# Selecting from crystals of space group I-4m2 that contain phosphorus by volume per atom

Which of 11 crystals of space group I-4m2 that contain phosphorus has a volume per atom of 11.560 Å³, within 0.400 Å³? We calculate the volume per atom with PBE in the unnamed code, one candidate at a time. Each candidate comes with a known mean atomic mass, listed here.

| candidate | mean atomic mass (u) |
|---|---|
| InP | 72.90 |
| Ga5As3P2 | 63.53 |
| Ga3As2P | 65.00 |
| GaIn2P3 | 65.38 |
| P | 30.97 |
| Al2GaP3 | 36.10 |
| Al3Ga2P5 | 37.53 |
| Al2B3P5 | 24.13 |
| BP | 20.89 |
| Al5P2 | 28.12 |
| Ga5As2P3 | 59.14 |

Within crystals of space group I-4m2 that contain phosphorus, a crystal with a higher mean atomic mass mostly also has a larger volume per atom, according to earlier results. The choice of the next candidate rests on this.

A first calculation, for Al5P2, returns 20.684 Å³.

Too high a value calls for a lower mean atomic mass. With 20.89 u, BP fits, and its calculation yields 11.761 Å³.

The crystal therefore satisfies the condition, and the search stops here.